Matching a wanted shear modulus within crystals that contain gallium

The goal is a shear modulus of 24.8 GPa, within 3.0 GPa, found among 12 crystals that contain gallium. The shear modulus of each candidate is calculated in turn with SevenNet-l3i5 in SevenNet.

Here is the formation energy of each candidate, from earlier calculations.

```
candidate           formation energy (eV/atom)
Cs2AlGaS4 (C2)                          -1.216
Ga4BiSb3 (P-4m2)                        -0.085
GdAlGa2O6 (Cm)                          -2.454
LaGa2BiO6 (P4/mmm)                      -1.970
YAl2GaO6 (R3)                           -2.781
ScAl2GaO6 (R32)                         -2.795
Ga2CdGeN4 (I-4)                         -0.195
Li4AlGa3O8 (P1)                         -2.209
GaBiO3 (Imma)                           -1.459
AlGa2In2P5 (Cm)                         -0.383
GaNi3 (Cu3Au type)                      -0.307
AlGa2BAs2N2 (Pm)                        -0.189
```

We can use a trend seen before in crystals that contain gallium: a higher formation energy mostly comes with a lower shear modulus. It points to the next candidate.

First up is ScAl2GaO6, with a shear modulus of 96.7 GPa. Since the result is too high, we turn to AlGa2BAs2N2, which has a higher formation energy (-0.189 eV/atom). It gives 25.6 GPa. This crystal meets the target, and we stop.